Goal: a density of 6.4 g/cm³, within 0.3 g/cm³, among 10 crystals that contain chromium. Method optB88-vdW, program SIESTA 5.4.2, one crystal per run. Known mean atomic mass for all candidates:

```json
[
  {"candidate": "NbCrSe2S2", "structure": "P3m1", "mean atomic mass (u)": 61.2},
  {"candidate": "HfTiCr2N4", "structure": "P2/m", "mean atomic mass (u)": 48.3},
  {"candidate": "NaLiCrO4", "structure": "Cmcm", "mean atomic mass (u)": 20.8},
  {"candidate": "VCrNi8", "structure": "P4/m", "mean atomic mass (u)": 57.2},
  {"candidate": "BaCr2As2", "structure": "I4/mmm", "mean atomic mass (u)": 78.2},
  {"candidate": "Cr3Fe2O8", "structure": "R3m", "mean atomic mass (u)": 30.4},
  {"candidate": "CrWO6", "structure": "Amm2", "mean atomic mass (u)": 41.5},
  {"candidate": "Ta5CrC6", "structure": "C2/m", "mean atomic mass (u)": 85.7},
  {"candidate": "TaCrN2", "structure": "Imm2", "mean atomic mass (u)": 65.2},
  {"candidate": "CrMoO6", "structure": "Amm2", "mean atomic mass (u)": 30.5}
]
```

Earlier results for crystals that contain chromium show that a higher mean atomic mass mostly goes with a higher density. This guides the choice of candidates here.

Began with Ta5CrC6, which gives 13.0 g/cm³.

Above target, so lower mean atomic mass next: CrWO6, mean atomic mass 41.5 u, gives 5.0 g/cm³.

Estimate by straight line: mean atomic mass ≈ 49.2 u. Next HfTiCr2N4 (48.3 u): 8.2 g/cm³.

End of search, no crystal found. Bounds on mean atomic mass implied by the results and the guiding rule: 41.5 u to 48.3 u. No untried candidate lies inside these bounds. Closest: CrWO6 (5.0 g/cm³).